We are looking for a crystal among 9 crystals that contain nickel whose elastic constant C44 is 47 GPa to within 4 GPa. The elastic constant C44 is calculated for one candidate after another, using PET-OMat-S in UPET. For each candidate, the volume per atom is known from previous calculations. These values are collected here.

| candidate | volume per atom (Å³) |
|---|---|
| Ni2AgTe4 (spinel) | 24.634 |
| Fe2Ni9Pt (P4/mmm) | 11.382 |
| Ni3Pd (Cu3Au type) | 11.998 |
| CoNi2RuSi8 (P4mm) | 13.645 |
| KNiO2 (I-42d) | 15.300 |
| Fe2NiPt (P4/mmm) | 12.608 |
| Ni2CuW (Heusler) | 12.270 |
| EuGaNi2Si (I4mm) | 16.573 |
| Al3InNi4 (Im-3m) | 12.980 |

Among crystals that contain nickel, earlier results show that the elastic constant C44 is mostly lower when the volume per atom is larger. This guided which candidate we tried. We begin the search with Ni2CuW and obtain an elastic constant C44 of 122 GPa. The result is above the target. Following the rule of thumb, we turn to a larger volume per atom and try EuGaNi2Si (16.573 Å³), which gives 49 GPa. That matches the target of 47 GPa, and so this crystal is the one sought. The search took two runs in total.